Which of these 12 films that contain sulfur reaches an electron affinity of 4.192 eV, within 0.040 eV? We find out by running revPBE in GPAW on one candidate after another. The structures used here had already been relaxed with PBE.

For reference, these are the band gaps of the candidates from earlier calculations.

| candidate | crystal structure | film | band gap (eV) |
|---|---|---|---|
| NaBiSeS(11-20) | R3m | 6.2 Å | 0.779 |
| MgZn4S5(11-20) | – | 8 Å, S at the surface | 2.752 |
| CdS(11-20) | wurtzite | 6.3 Å | 2.106 |
| InAgS2(110) | I-42d | 8.4 Å | 1.237 |
| CoSbS(001) | P2_13 | 11.7 Å | 0.191 |
| Zn3CdSe2S2(11-20) | P3m1 | 10.0 Å | 1.814 |
| SnS(010) | Pnma | 4.0 Å | 1.294 |
| SrMgS2(001) | – | 12 Å, Mg at the surface | 1.891 |
| Mg2Zn8Se5S5(11-20) | – | 8 Å, Se at the surface | 2.553 |
| CuInS2(110) | I-42d | 7.9 Å | 0.700 |
| Zn6Cd2TeS7(11-20) | – | 8 Å, Te at the surface | 2.322 |
| BaSrS2(001) | – | 12 Å, Ba at the surface | 2.291 |

For films that contain sulfur, earlier results suggest a simple rule: a larger band gap mostly means a smaller electron affinity. We follow it here. The first candidate, SrMgS2(001), comes out at 4.028 eV. Too low, so we move to a smaller band gap and try Zn3CdSe2S2(11-20) (1.814 eV), which gives 3.857 eV. Contrary to the tendency, the result for Zn3CdSe2S2(11-20) moves away from the target. Other factors besides the band gap matter, and we go on. Since the result is below the target, we pick SnS(010), with a smaller band gap of 1.294 eV. Result: 3.714 eV. For SnS(010), the value went the wrong way despite the rule of thumb. Clearly the band gap does not decide everything, and the search continues. Since the result is below the target, we pick NaBiSeS(11-20), with a smaller band gap of 0.779 eV. Result: 3.803 eV. That is too low, so next we take a crystal with a smaller band gap: CoSbS(001), whose band gap is 0.191 eV. It gives 4.211 eV. That matches 4.192 eV within the tolerance, so this crystal is our answer.